**A crystal with the wanted transverse speed of sound among crystals of space group Cm**

Among 11 crystals of space group Cm, I looked for one with a transverse speed of sound of 2.80 km/s, within 0.06 km/s, calculating one at a time with PET-OMat-S in UPET.

Here is the mean nearest-neighbour distance for each candidate, taken from earlier calculations:

```
candidate,mean nearest-neighbour distance (Å)
Co3Ni3Pd4,2.514
IrRuW2O10,1.904
CoIr2Ru,2.630
Al3Ga2As3P2,2.418
Al3Ga2Sb2As3,2.524
ScAl2In3N6,2.003
Al2Ga3As4P,2.445
AlGaInN3,1.967
CdNiTe2,2.586
Fe3CoNiPd,2.514
Li2AlGa2Sn,2.676
```

Among crystals of space group Cm, a larger mean nearest-neighbour distance has mostly gone with a lower transverse speed of sound in earlier results. That steered which candidate I picked next.

The first candidate was AlGaInN3, and its transverse speed of sound came out as 4.04 km/s. Too high, so I picked Al3Ga2As3P2, whose mean nearest-neighbour distance of 2.418 Å is larger. Its result was 3.35 km/s. To bring the value down, I chose CoIr2Ru, with a larger mean nearest-neighbour distance of 2.630 Å, and it gave 2.76 km/s. That matches the target of 2.80 km/s, so the search among the crystals ended here after three runs.